# Adjusting the biaxial strain in the (001) plane to reach a set density in Mn2CoNi (Pmmm)

To establish the biaxial strain in the (001) plane that gives Mn2CoNi (Pmmm) a density of 9.064 g/cm³ (tolerance 0.010 g/cm³), a series of PBEsol calculations was performed with VASP 6.6.1. Runs are available at -1.5, -1, -0.5 and 0 % and at no other settings.

An initial calculation at -1.5 % returned 9.124 g/cm³. The next setting, -1 %, was selected on physical grounds: the value so far was too high, and stretching a crystal usually lowers its density. This run gave 9.062 g/cm³. With this value inside the tolerance, the search was concluded.